For Al8Co3Ni2Cu3 (Pmm2), find the pressure at which the volume per atom comes to 11.37 Å³ within 0.06 Å³. Each run is a calculation with PBEsol in VASP 6.6.1. Runs can be done only at 0, 5, 10 and 20 GPa.

The first run, at 5 GPa, gives 11.63 Å³. Next step: 10 GPa, chosen because the value is too high and pressure lowers the volume per atom. This run gives 11.33 Å³. That result is close enough to the target of 11.37 Å³, and the search stops after two runs. By interpolation, the setting for exactly 11.37 Å³ is about 9.33 GPa.